We searched for the share of Ti replaced by Zr at which the lattice parameter c of HfTi3O8 (C2/m) equals 4.68 Å to within 0.01 Å. All runs used SevenNet-l3i5+D3(BJ) as implemented in SevenNet. Only the settings 0, 33.3, 66.7 and 100 % can be computed.

A first calculation at 100 % yielded 4.89 Å. Starting at the limit of the range, the first run gave too high a value. The remaining settings all lie on one side of it. Of these, 33.3 % comes next. Its run gives 4.77 Å.

The last step went the right way but not far enough, so the next run was at 0 %, further on. It gave 4.68 Å. This meets the tolerance. In total, the search required three runs.